Among 9 crystals that contain gallium, one with a Young's modulus of 182.8 GPa, within 5.0 GPa, is wanted. The calculations are done with r2SCAN in VASP 6.6.1, candidate by candidate. The formation energy of each candidate is known from earlier calculations and is listed below.

```
candidate,structure,formation energy (eV/atom)
GaBPN,Pmn2_1,-0.5132
Al3GaBiAs3,R3m,-0.3721
GaSb,R-3m,-0.1489
Al3GaSbAs3,Pm,-0.4766
GaAl3As4,P-43m,-0.5865
AlGaAg2Te4,I-4,-0.3901
GaInSb2,P3m1,-0.2036
Y3GaN4,R-3m,-1.4926
GaIr,CsCl type,-0.4448
```

In earlier results for crystals that contain gallium, the formation energy and the Young's modulus mostly move in opposite directions, so a higher formation energy points to a lower Young's modulus. This guides the choice. For AlGaAg2Te4, the first candidate, the calculated Young's modulus is 47.6 GPa. The value lies below the target. We therefore choose a crystal with a lower formation energy, namely Y3GaN4 (-1.4926 eV/atom), which gives 182.2 GPa. With a result this close to 182.8 GPa, this crystal is the answer, found after two runs.